Finding a set density of states near the Fermi level among crystals with the Heusler structure

Which of 9 crystals with the Heusler structure has a density of states near the Fermi level of 0.33 states/eV per atom, within 0.02 states/eV per atom? Runs with WC in GPAW 26.7.0 test one candidate at a time. Earlier calculations give the volume per atom of each candidate. The table lists them.

| candidate | volume per atom (Å³) |
|---|---|
| LiMg2Zn | 17.8 |
| LiSc2Co | 16.1 |
| Li2CuBi | 16.7 |
| Mg2ZnPd | 16.3 |
| MnNi2Sn | 13.3 |
| LiAl2Pd | 14.0 |
| MnInNi2 | 13.3 |
| TiAlFe2 | 12.1 |
| LiAg2Sb | 18.4 |

For crystals with the Heusler structure, earlier results link volume per atom and density of states near the Fermi level. A larger volume per atom mostly comes with a lower density of states near the Fermi level. The choice below follows this.

The first candidate, LiMg2Zn, gives 0.26 states/eV per atom. The last result is too low, so the search moves to a smaller volume per atom. Li2CuBi (16.7 Å³) gives 0.34 states/eV per atom. It matches 0.33 states/eV per atom within the tolerance. The search ends with this crystal.